We look for a minimum direct gap of 0.775 eV, within 0.060 eV, among 16 crystals of space group R3m that contain selenium, calculating one candidate at a time with rev-vdW-DF2 in VASP 6.6.1. The table below lists the formation energy of every candidate, taken from earlier calculations.

```
candidate    formation energy (eV/atom)
GaInSeS                          -0.561
MoSe2                            -0.682
MgPbSe2                          -0.823
MgZnSeS                          -1.114
Sb2TeSe2                         -0.234
GeSnTeSe                         -0.278
Mg4SnTeSe4                       -1.032
Ga2TeSe                          -0.419
BiAs3Te4Se2                      -0.092
HgSnSe2                          -0.159
ScSbTe2Se                        -0.782
ZnSnSe2                          -0.422
ZnPbSe2                          -0.509
CdPbSe2                          -0.469
CdPbSeS                          -0.540
TiPbSeC                           0.080
```

We can use a trend from earlier results: in crystals of space group R3m that contain selenium, a higher formation energy usually comes with a smaller minimum direct gap.

Candidate one is BiAs3Te4Se2, and its minimum direct gap is 0.175 eV. Too low. We pick a crystal with a lower formation energy, ZnSnSe2 (-0.422 eV/atom), and get 0.774 eV. This is the crystal we were looking for.